In this example, runs with PBE in VASP are made at different settings of biaxial strain in the (001) plane until the band gap of AlGa2InO6 (Cm) lies within 0.02 eV of 1.54 eV. Calculations are available only at the following settings: -1.6, -0.8, 0, +0.8 and +1.6 %.

A first calculation at 0 % gives 1.68 eV. The value is too high. To learn which way it moves, a second run is made at −1.6 %, and the result is 1.84 eV. A linear estimate gives about +1.40 %. The next run uses the nearest available setting, +1.6 %, and yields 1.53 eV. The result lies within the tolerance of the target value, and the search stops after three runs.

In order of execution, the runs described above are as follows.

| strain (%) | band gap (eV) |
|---|---|
| 0 | 1.68 |
| −1.6 | 1.84 |
| 1.6 | 1.53 |